In this exercise I search 10 fluorine-doped crystals for a gap between filled and empty levels of 1.291 eV, within 0.100 eV, calculating one candidate at a time with HSE06 in the unnamed plane-wave code.

Here is the distance to the site's neighbours of each candidate, as known from previous calculations.

| candidate | crystal structure | defect | mean distance to neighbours (Å) |
|---|---|---|---|
| Ba2LaRuO6 | P-1 | F-doped, cell of 40 atoms | 2.153 |
| SrTiO3 | I4/mcm | F-doped, cell of 40 atoms | 2.111 |
| Mg2V2O7 | C2/m | F-doped, cell of 33 atoms | 1.954 |
| KNbO3 | Amm2 | F-doped, cell of 40 atoms | 2.236 |
| SrRuTeO6 | P312 | F-doped, cell of 27 atoms | 2.198 |
| NiMoO4 | P2/c | F-doped, cell of 24 atoms | 2.088 |
| Zn2BiSbO6 | R-3 | F-doped, cell of 30 atoms | 2.246 |
| MgSiN2 | Pna2_1 | F-doped, cell of 32 atoms | 1.874 |
| Ba2LaTaO6 | R-3 | F-doped, cell of 30 atoms | 2.287 |
| BaSi2 | Pnma | F-doped, cell of 24 atoms | 2.574 |

Earlier results for fluorine-doped crystals show that those with a larger distance to the site's neighbours mostly have a smaller gap between filled and empty levels. I use this to choose the next candidate.

For F-doped SrTiO3, the first candidate, I get a gap between filled and empty levels of 0.000 eV.

I need a higher value, so I go to a crystal with a smaller distance to the site's neighbours. For F-doped Mg2V2O7, with 1.954 Å, I get 2.556 eV.

A straight line through the last two results puts the target at a distance to the site's neighbours of about 2.032 Å. Of the candidates left, F-doped NiMoO4 comes nearest (2.088 Å), and it gives 1.263 eV.

With this result I have found the crystal I was looking for.